The target is a volume per atom of 26.8 Å³ for GaSbTe2Se (R3m), within 0.1 Å³. To find the pressure that gives it, runs with r2SCAN+rVV10 in VASP were made. Calculations can only be run at 0, 1, 2 and 4 GPa.

Starting at 0 GPa, the calculation yields 28.3 Å³. It is known that pressure lowers the volume per atom. As the current value is too high, the next setting is 1 GPa, and it gives 27.5 Å³. Drawing a straight line through the last two results puts the target near 1.9 GPa, so the next run is at 2 GPa. It gives 26.8 Å³. Since the result falls within the tolerance of the target, the search ends.

All runs described above are listed below in the order in which they were made.

```json
[
  {"pressure (GPa)": 0, "volume per atom (Å³)": 28.3},
  {"pressure (GPa)": 1, "volume per atom (Å³)": 27.5},
  {"pressure (GPa)": 2, "volume per atom (Å³)": 26.8}
]
```